# Finding the biaxial strain in the (001) plane that gives MgGa4CdO8 (F-43m) the wanted strain normal to the plane

The question is simple to state: what biaxial strain in the (001) plane gives MgGa4CdO8 (F-43m) a strain normal to the plane of 2.684 %, to within 0.300 %? Calculations with PBE in Quantum ESPRESSO 7.5 provide the answer. For this question, I am limited to -2, -1, +1 and +2 %.

I begin at -1 %, which gives 1.329 %. My result is too low at this point. Since a crystal that is stretched in a plane usually gets thinner across it, the next setting should be -2 %. It gives 2.674 %. That meets the tolerance, and the search is complete.